Target: band gap = 2.17 eV ± 0.05 eV. Candidates: 9 crystals that contain sulfur. Method: PW91 in Elk 10.4.9, one candidate per run. Crystal structures were relaxed beforehand with PBEsol. Values of mean atomic mass, already known for all candidates, are as follows.

```
candidate          mean atomic mass (u)
Ba2SeS (P4/mmm)                    96.4
Li2LuBiS4 (C2/m)                   65.8
BaCu2S2 (I4/mmm)                   65.7
CaS (rock salt)                    36.1
KYS2 (R-3m)                        48.0
CdS (wurtzite)                     72.2
MgS (rock salt)                    28.2
Li2YBiS4 (C2/m)                    55.0
CdS (zinc blende)                  72.2
```

In earlier results for crystals that contain sulfur, the band gap mostly falls as the mean atomic mass rises: a higher mean atomic mass goes with a smaller band gap. The candidates are chosen accordingly. Run 1: CaS, 2.29 eV. The result exceeds the target. The next candidate has a higher mean atomic mass: KYS2 (48.0 u), giving 2.28 eV. Since the value lies above the target, Li2YBiS4 is chosen for its higher mean atomic mass of 55.0 u. It yields 2.03 eV. No untried candidate has a mean atomic mass in the interval from 48.0 u to 55.0 u, which is where the results and the search rule put the wanted crystal. The search therefore stops here, after three runs. Of the crystals computed, KYS2 came closest, with 2.28 eV.